At which biaxial strain in the (0001) plane does the volume per atom of PdIr (R-3m) come to 15.072 Å³, within 0.050 Å³? We find out with PET-OMat-S in UPET. Our data set gives results at -2.4, -1.2, 0, +1.2 and +2.4 % only.

The first run, at 0 %, gives 14.846 Å³. Here stretching a crystal usually gives it more volume. Our result is too low, so +2.4 % is the sensible next step. It yields 15.302 Å³.

The last two runs give a linear estimate of about +1.2 %. We choose +1.2 %, the closest setting, and find 15.073 Å³. This lies within the tolerance of the target, so the search ends.